**Pressure as a route to a target volume per atom in Ti7C2N5 (C2/m)**

The question is at which pressure the volume per atom of Ti7C2N5 (C2/m) reaches 9.439 Å³, within 0.020 Å³. Calculations with r2SCAN in VASP answer it. Calculations are available only at 0, 4, 8 and 12 GPa, so the answer must be chosen from these settings.

The first run, at 12 GPa, gives 9.332 Å³. It is known that pressure lowers the volume per atom. The present value is too low, so the search moves to 8 GPa and obtains 9.448 Å³. The target of 9.439 Å³ is thereby reached within the tolerance, after two runs in total.